The volume per atom of crystals of two elements: finding a match to a target

Among 11 crystals of two elements, one with a volume per atom of 18.30 Å³, within 0.70 Å³, is sought. Candidates are calculated one at a time with RPBE+D4 in GPAW. The table lists the known mean atomic mass of every candidate.

| candidate | mean atomic mass (u) |
|---|---|
| MnS (rock salt) | 43.50 |
| SbAs (R3m) | 98.34 |
| TaS2 (CdI2 type) | 81.69 |
| TaS2 (P6_3/mmc) | 81.69 |
| NiSi2 (fluorite) | 38.29 |
| FeGe (P6/mmm) | 64.24 |
| HgSe (zinc blende) | 139.78 |
| YSb (rock salt) | 105.33 |
| ZnO (wurtzite) | 40.69 |
| MoP (WC type) | 63.46 |
| MgB2 (P6/mmm) | 15.31 |

For crystals of two elements, earlier results link a higher mean atomic mass to a larger volume per atom in most cases, which guides the choice of candidate.

Calculated first, YSb gives 28.66 Å³.

The value is too high, so MnS is tried next for its lower mean atomic mass of 43.50 u. It gives 15.16 Å³.

The last two results, joined by a straight line, suggest a mean atomic mass of about 57.88 u. Among the rest, MoP (63.46 u) is nearest. It gives 13.96 Å³.

Against the rule of thumb, MoP moved the result away from the target. The mean atomic mass alone does not decide, and the search continues. Since the result is too low, we moved to a higher mean atomic mass and calculated TaS2 (CdI2 type) (81.69 u), obtaining 18.33 Å³.

That meets the target of 18.30 Å³, and the search stops after four runs.